### Biaxial strain in the (001) plane as a control of the band gap in In2Si2O7 (C2/m)

At which biaxial strain in the (001) plane does the band gap of In2Si2O7 (C2/m) come to 5.07 eV, within 0.01 eV? We answer this with mBJ calculations in VASP. The calculations start from structures previously relaxed with PBEsol. Calculations are available only at -1, 0, +1 and +2 %.

A first run at +2 % returns 4.89 eV. Because the first run, at the end of the range, produced a value below the target, the search continued on the only side left. The run at +1 % gave 4.99 eV. From the last two runs, a linear estimate puts the target at about +0.2 %. The closest available setting is 0 %, which gives 5.07 eV. The target of 5.07 eV is thus met within the tolerance, and the search stops here.